The goal is to find, among 13 crystals of space group Pmn2_1, a crystal whose longitudinal speed of sound is 7.2 km/s to within 0.1 km/s. The longitudinal speed of sound was computed with r2SCAN in the unnamed code, candidate by candidate. For each candidate, the volume per atom is already available from earlier calculations:

| candidate | volume per atom (Å³) |
|---|---|
| GdYSc2O6 | 12.382 |
| Al2AsP | 21.677 |
| FePI | 18.252 |
| RuTeSe | 20.768 |
| FeTeS | 17.273 |
| TiVO4 | 10.965 |
| GaAlN2 | 10.886 |
| WMoC | 12.411 |
| FeAsI | 19.636 |
| VWC | 11.594 |
| HfTiNi2Sn2 | 17.956 |
| FeSbI | 22.292 |
| HfTiN | 13.830 |

Among crystals of space group Pmn2_1, the earlier data show volume per atom and longitudinal speed of sound mostly moving in opposite directions: a larger volume per atom usually means a lower longitudinal speed of sound. The choice of candidates follows that.

I started with FeSbI, which gives 4.4 km/s. Too low. Moving to a smaller volume per atom, the next candidate is GdYSc2O6 (12.382 Å³), which gives 7.2 km/s. This one meets the target of 7.2 km/s, so the search ends here after two runs.